**Finding the share of La replaced by Sc that gives LaP (rock salt) its target bulk modulus**

The question for LaP (rock salt) is at which share of La replaced by Sc its bulk modulus reaches 86.20 GPa, within 1.00 GPa. We answer it with PBEsol calculations in VASP. The choice is restricted to the settings we can actually run, which are 0, 25, 50, 75 and 100 %.

First up is 75 %, giving 89.31 GPa. Since the result is too high and a single run gives no direction, we add a run at 25 %, which gives 79.55 GPa. From the last two runs, a linear estimate lands at about 59 %. The closest setting we can use is 50 %. Result: 82.53 GPa. Bottom line: no available setting meets the tolerance. The results for neighbours 50 % and 75 % sit on either side of 86.20 GPa. The nearer one is 75 %, at 89.31 GPa, and a straight-line fit between the two reaches the target at about 64 %.